The aim was to find the strain along [100] under uniaxial stress for which the density of AgAu (P4/mmm) equals 14.04 g/cm³ within 0.01 g/cm³. All runs used MACE-MPA-0 in MACE 0.3.16. Calculations are available only at the following settings: -3, -1.5, 0, +1.5 and +3 %.

We began at -1.5 %, which yields 14.14 g/cm³.

It is known that stretching a crystal usually lowers its density. As the value so far was too high, the search moved to +1.5 %, where the result was 14.04 g/cm³.

The tolerance is thus satisfied, and the search terminates after two runs.